**Searching crystals of space group Cmc2_1 for a set mean nearest-neighbour distance**

The task was to find, among 12 crystals of space group Cmc2_1, one whose mean nearest-neighbour distance was 1.82 Å within 0.03 Å. Candidates were calculated one at a time with PET-OMat-S in UPET. Each candidate's mean atomic mass, known beforehand, is listed here.

| candidate | mean atomic mass (u) |
|---|---|
| ScZr2HfN | 83.98 |
| Bi2SiO5 | 65.75 |
| AlIn2As3 | 80.23 |
| Ag2GeTe3 | 111.86 |
| TaVO4 | 49.31 |
| NaSi2N3 | 20.20 |
| LaTaSe4 | 105.96 |
| GeSnSe2 | 87.32 |
| ZrGeTe4 | 112.38 |
| BaNiF4 | 45.34 |
| Pd4Si3Ge | 72.82 |
| Ga3P2N | 47.52 |

We relied on a trend seen earlier for crystals of space group Cmc2_1, where those with a higher mean atomic mass mostly also had a larger mean nearest-neighbour distance.

For the first candidate, Ag2GeTe3, the mean nearest-neighbour distance came out as 2.69 Å.

Since the result was too high, we chose BaNiF4, with a lower mean atomic mass of 45.34 u. It gave 2.12 Å.

The result was above the target, so NaSi2N3 came next, at a lower mean atomic mass of 20.20 u. It gave 1.84 Å.

This was the crystal the search had been looking for, found after three runs.